## Matching a target minimum direct gap in AlGa2In3P6 (Pm) by varying the shear strain between [010] and [100]

The shear strain between [010] and [100] is sought at which the minimum direct gap of AlGa2In3P6 (Pm) reaches 0.95 eV, within 0.02 eV. This is answered by calculations with PBEsol in VASP. Available settings: 0, +2.25, +4.5 and +6.75 %. No other settings can be run.

First, +2.25 % is tried. It gives 1.07 eV. The value is too high. Which way to go cannot be told from one run. A second run at +4.5 % gives 0.99 eV.

The last change helped, but not enough. So the search goes further, to +6.75 %. There, 0.88 eV is found. No setting meets the tolerance. The target of 0.95 eV lies between the results of +4.5 % and +6.75 %, which are neighbours among the available settings. Neither result is close enough. The nearest is obtained with +4.5 %, at 0.99 eV. A straight line between the two results reaches the target at about +5.3 %.